# Using biaxial strain in its plane to adjust the maximum zone-centre phonon frequency without LO shift of InBiSe3 (single layer)

The goal is a maximum zone-centre phonon frequency without LO shift of 196.7 cm⁻¹ for InBiSe3 (single layer), with a tolerance of 0.7 cm⁻¹. We vary the biaxial strain in its plane and calculate each case with PBEsol in VASP 6.6.1. The available settings are limited to 0, +0.75, +1.5 and +3 %. Other settings cannot be computed.

We start at +0.75 %. The result is 192.7 cm⁻¹. That is too low. One run does not show which way to go, so a second run follows at +1.5 %. It gives 189.1 cm⁻¹.

From the last two points, a straight line predicts the target at roughly -0.08 %. At 0 %, the nearest available setting, we get 196.6 cm⁻¹. That is close enough to 196.7 cm⁻¹, and we can stop here.